The share of Lu replaced by Y is sought at which LuNiSb (half-Heusler) has a lattice parameter a of 6.3548 Å, to within 0.0050 Å. The lattice parameter a is calculated with PET-OMat-S using UPET. Runs can be performed at 0, 25, 50, 75 and 100 %, and at no other setting.

A first calculation at 50 % gives 6.3069 Å.

The result falls short of the target. To establish the direction, a second run is made at 100 %. It gives 6.3545 Å. The run at 100 % gives 6.3545 Å, which meets the target of 6.3548 Å. The search took two runs.